Finding the strain along [0001] under uniaxial stress at which Si3Ge5Sn2 (R3m) reaches a target density

Target: a density of 4.513 g/cm³ for Si3Ge5Sn2 (R3m), within 0.004 g/cm³. Setting to vary: strain along [0001] under uniaxial stress. Each value is calculated with PBE in GPAW 26.7.0. The setting is limited to a fixed set. It can take -1.5, -0.75, 0, +0.75 and +1.5 %, and nothing in between.

Starting at 0 % gives 4.537 g/cm³.

We try +1.5 % next, because the value is too high and stretching a crystal usually lowers its density. The run gives 4.495 g/cm³.

From the last two runs, a linear estimate gives about +0.86 %. The closest setting we can use is +0.75 %. This gives 4.514 g/cm³.

The tolerance is met, and no further run is needed.